How a crystal with a target mean nearest-neighbour distance is picked out from crystals that contain phosphorus

The task is to find which of 10 crystals that contain phosphorus has a mean nearest-neighbour distance of 2.063 Å, within 0.010 Å. For this, the mean nearest-neighbour distance of one candidate after another is calculated with PET-OMat-S, using UPET. For all candidates, the mean atomic mass is known in advance. It is given in the table below.

```
candidate    structure  mean atomic mass (u)
AlGa7P8          P-4m2                 47.68
GaB3P4           P-43m                 28.26
AlGa5SbP5         P3m1                 54.35
Ta2Au2P3Cl3       Amm2                 95.51
TiAlGa2P4           Pm                 42.27
Ta2ReMoP4         P3m1                 95.99
Li2FeP2Te6        P312                 81.57
ScAuP            P-62m                 90.97
Si2GeP4         P2_1/m                 36.10
Pt2Sb2PCl         P2_1                116.68
```

The choice of candidates can be guided by earlier results for crystals that contain phosphorus. In those, the mean nearest-neighbour distance was mostly larger when the mean atomic mass was higher.

First, Ta2ReMoP4 is calculated, and a value of 2.481 Å is found.

This result is too high, so a crystal with a lower mean atomic mass is chosen next: GaB3P4, whose mean atomic mass is 28.26 u. It gives 2.059 Å.

This result lies within the tolerance, and the search among the crystals is stopped here after two runs.